Search over biaxial strain in the (001) plane for a target volume per atom in HfTiN2 (C2/m)

We run MACE with MACE-MPA-0 at several values of the biaxial strain in the (001) plane until the volume per atom of HfTiN2 (C2/m) lies within 0.020 Å³ of 10.840 Å³. The setup permits runs at 0, +0.8, +1.6 and +2.4 %. No intermediate or further settings enter the calculation.

Starting at 0 %, we find 10.752 Å³. So far the value is too low. We know that stretching a crystal usually gives it more volume. The next run therefore uses +0.8 % and returns 10.854 Å³. That meets the tolerance, so no further run is needed. Interpolating between the runs, we place exactly 10.840 Å³ at about +0.690 %.